Finding the biaxial strain in the (110) plane that gives Ir (fcc) a set Fermi velocity

Using r2SCAN in VASP 6.6.1, we searched for the biaxial strain in the (110) plane giving a Fermi velocity of 8.200 ×10⁵ m/s for Ir (fcc), to within 0.008 ×10⁵ m/s. The available runs covered -3, -1.5, 0, +1.5 and +3 % and no other settings.

The first run, at 0 %, gave 8.023 ×10⁵ m/s.

The value was below the target, and the direction was not yet known, so we tried +1.5 % next. This gave 7.727 ×10⁵ m/s.

From a straight line through the last two points, the target lay at about -0.9 %. The run at -1.5 %, the nearest setting, gave 8.198 ×10⁵ m/s.

That result lay close enough to the target of 8.200 ×10⁵ m/s, so no further runs were made.